**Looking through crystals of space group Pmm2 for the maximum zone-centre phonon frequency without LO shift we are after**

The search runs over 12 crystals of space group Pmm2. The target maximum zone-centre phonon frequency without LO shift is 437 cm⁻¹, within 20 cm⁻¹. One candidate at a time gets a PBEsol calculation in Quantum ESPRESSO.

First, the known values. Earlier calculations give each candidate's volume per atom, as listed here.

| candidate | volume per atom (Å³) |
|---|---|
| MgZn5Se6 | 22.9 |
| MnFe3 | 9.9 |
| MgMnTeSe | 28.4 |
| BaSrZrTiO6 | 13.4 |
| MgCdTeSe | 30.3 |
| Si2GeSn | 23.8 |
| AlGa3P4 | 20.2 |
| TiMoN2 | 9.6 |
| ZnCdSeS | 23.4 |
| TaNbP2 | 15.5 |
| BaTiSO2 | 17.3 |
| Zn4TeSeS2 | 22.0 |

Earlier results for crystals of space group Pmm2 show a trend. Those with a larger volume per atom mostly have a lower maximum zone-centre phonon frequency without LO shift. We use this to guide the choice. First up is MgMnTeSe, which gives 267 cm⁻¹. We fell short. So we pick Zn4TeSeS2, which has a smaller volume per atom of 22.0 Å³. The result is 303 cm⁻¹. Below target. We go to BaTiSO2, with its smaller volume per atom of 17.3 Å³, and get 760 cm⁻¹. Use the last two results for a linear estimate. It gives a volume per atom near 20.6 Å³. The best match left is AlGa3P4, at 20.2 Å³, which gives 443 cm⁻¹. This meets 437 cm⁻¹ within the tolerance. So the search has found its crystal.